# Searching films with (100) faces that contain fluorine for a crystal of given ionisation energy

Among 15 films with (100) faces that contain fluorine, find one with an ionisation energy of 8.9 eV (tolerance 0.2 eV). Calculations: HSE06@PBE in GPAW 26.7.0, one candidate per run. The structures were relaxed with PBEsol beforehand. Here are the candidates with their band gap, taken from earlier calculations:

| candidate | crystal structure | film | band gap (eV) |
|---|---|---|---|
| BaZnAsF(100) | P4/nmm | 4.2 Å | 1.7 |
| PbBrF(100) | P4/nmm | 6.2 Å | 3.5 |
| PbClF(100) | P4/nmm | 10.2 Å | 4.6 |
| MgF2(100) | rutile | 11.6 Å | 8.8 |
| Mg3H2Cl2F2(100) | – | 7 Å, F at the surface | 6.0 |
| CaHgF4(100) | Cmmm | 10.9 Å | 3.9 |
| BaIF(100) | P4/nmm | 9.2 Å | 4.6 |
| SrCdSbF(100) | P4/nmm | 4.4 Å | 0.9 |
| PdF4(100) | I4_1md | 6.6 Å | 1.3 |
| SrBrF(100) | P4/nmm | 6.3 Å | 4.9 |
| SrZnNF(100) | P4/nmm | 7.3 Å | 2.1 |
| CsHF2(100) | I4/mcm | 9.2 Å | 8.3 |
| ZnPbPF(100) | P4/nmm | 5.9 Å | 1.4 |
| SrCa2F6(100) | I4/mmm | 3.9 Å | 7.9 |
| CaCdF4(100) | C2/m | 12.5 Å | 6.5 |

Earlier results for films with (100) faces that contain fluorine show that a larger band gap mostly goes with a higher ionisation energy, which guides the choice here.

BaIF(100) goes first and gives an ionisation energy of 5.8 eV.

Too low. A larger band gap should help, so the next candidate is CsHF2(100), with a band gap of 8.3 eV. It gives 9.2 eV.

By a linear estimate the target needs a band gap of about 8.0 eV. I ran SrCa2F6(100) (7.9 eV), the nearest remaining, and got 9.0 eV.

It matches 8.9 eV, which ends the search after three runs.